We want the lattice parameter a of CsBr (CsCl type) to come to 4.121 Å, give or take 0.009 Å, and we look for the share of Br replaced by Cl that does this. Each run is a PBEsol calculation in VASP 6.6.1. Our choice is restricted to 0, 25, 50, 75 and 100 %, because these are the only settings at which a run can be done.

At 100 %, the starting point, the result is 4.071 Å. With the first run at one end of the range giving too low a value, the search can only continue toward the other end. The next step is 50 %, which yields 4.165 Å. From the last two runs, a straight line suggests 73 %. We take the nearest available setting, 75 %, and obtain 4.120 Å. This matches the target of 4.121 Å within the tolerance, so the search stops after three runs.

Here are the runs from this section once more, in the order in which they were done.

| share replaced (%) | a (Å) |
|---|---|
| 100 | 4.071 |
| 50 | 4.165 |
| 75 | 4.120 |